The workflow calculates the minimum direct gap of 17 crystals that contain indium, one at a time. It stops when a result lies within 0.10 eV of 1.01 eV. The calculations use HSEsol in the unnamed code. Structure relaxation was done in a separate step with PBEsol. The search uses the known mean atomic mass of each candidate, given below.

| candidate | mean atomic mass (u) |
|---|---|
| Al2GaIn2Sb5 (R3m) | 96.21 |
| Sc2GaIn2N5 (Cm) | 45.93 |
| Al2InN3 (P-3m1) | 35.13 |
| GaInCu2Se4 (I-4) | 78.44 |
| Sc3Al2InN6 (P3m1) | 32.31 |
| Sc3In2N5 (C2/m) | 43.45 |
| ScInN2 (R-3m) | 46.95 |
| ScInO3 (R3c) | 41.55 |
| Al3In2Sb5 (R3m) | 91.94 |
| Sc3Al2InN6 (Cm) | 32.31 |
| Sc4AlGaIn4N10 (Pm) | 43.79 |
| La2ScInO6 (P2_1/c) | 53.36 |
| AlGa2In3P6 (C2) | 58.06 |
| AlGaInAs3 (P3m1) | 72.72 |
| Al2InSb2As (Cm) | 81.20 |
| Y2GaInO6 (P-6m2) | 45.83 |
| InBiF4 (Cmmm) | 66.63 |

In earlier results for crystals that contain indium, the mean atomic mass and the minimum direct gap mostly move in opposite directions. Candidates with a higher mean atomic mass are therefore expected to have a smaller minimum direct gap. This guides the choice.

The first calculation is for Sc3In2N5. The minimum direct gap is 2.59 eV. This result is too high. The next candidate therefore has a higher mean atomic mass. It is AlGaInAs3, with a mean atomic mass of 72.72 u. Its result is 0.95 eV. This crystal is the one that was looked for. The search ends here.